We look for the share of P replaced by N that brings the volume per atom of Ga2AsP (P3m1) to 22.23 Å³ (tolerance 0.20 Å³), calculating with PBE in VASP. Runs are only possible at the settings 0, 33.3, 66.7 and 100 %.

The search begins at 100 %, with a result of 17.40 Å³. 66.7 % is tried next and gives 18.79 Å³. It was the only direction left, because the first run used an extreme setting and its value was too low.

The change was in the right direction but too small. A run at 33.3 % yields 20.40 Å³. The last step went the right way but not far enough, so the next run is at 0 %. It gives 22.26 Å³. This meets the target of 22.23 Å³ within tolerance, and the search ends after four runs in total.